The search concerns 13 crystals of space group P4/mmm that contain fluorine. The aim is to find one with a density of 3.648 g/cm³ ± 0.100 g/cm³, calculating the candidates one at a time with PBE in CP2K.

The mean atomic mass of each candidate is already known and is listed below.

| candidate | mean atomic mass (u) |
|---|---|
| TlH2F | 56.3 |
| BaSrF4 | 50.2 |
| BiClF2 | 70.6 |
| KWN2F | 54.0 |
| CsWN2F | 72.8 |
| BaCaF4 | 42.2 |
| ScTlF4 | 54.2 |
| NbOF2 | 36.7 |
| AlH2F | 12.0 |
| HfTeF2 | 86.0 |
| RbWP2F | 70.1 |
| GaH2F | 22.7 |
| InH2F | 34.0 |

Earlier results for crystals of space group P4/mmm that contain fluorine show that those with a higher mean atomic mass mostly have a higher density. This guides the choice.

Starting with ScTlF4, the result is 4.838 g/cm³. To bring the value down, a candidate with a lower mean atomic mass is taken: BaCaF4, at 42.2 u. The result is 4.015 g/cm³. A straight line through the two most recent points reaches the target at a mean atomic mass of roughly 36.8 u. The nearest candidate left is NbOF2, at 36.7 u, and its result is 3.692 g/cm³. This is the crystal sought. The search ends after three runs.